We calculate the density of 12 crystals of space group I4/mmm one by one with r2SCAN in the unnamed plane-wave code until one reaches 4.5 g/cm³ within 0.6 g/cm³.

The following table gives the known mean atomic mass for each candidate.

| candidate | mean atomic mass (u) |
|---|---|
| Ba2IrO4 | 75.84 |
| Ba2Fe2Se2Br2O | 80.01 |
| Al3Mo | 44.22 |
| TiGe3 | 66.44 |
| CaPd2Si2 | 61.82 |
| ZrAl3 | 43.04 |
| Hf2Pd | 154.47 |
| Au | 196.97 |
| Pt3W | 192.27 |
| CsRb4Ca2As3 | 77.97 |
| Pt2BC2 | 85.00 |
| SrZn2Ge2 | 72.73 |

The choice follows a trend from earlier results for crystals of space group I4/mmm: where the mean atomic mass is higher, the density is mostly higher.

The search begins with Au. Its density is 18.7 g/cm³.

The last value lies above the target, so the next candidate needs a lower mean atomic mass. We choose TiGe3 (66.44 u), which gives 6.5 g/cm³.

A linear estimate from the last two results suggests a mean atomic mass of roughly 45.04 u. The closest remaining candidate is Al3Mo, with 44.22 u, whose calculation yielded 4.9 g/cm³.

This is the crystal in question, and the search ends after three runs.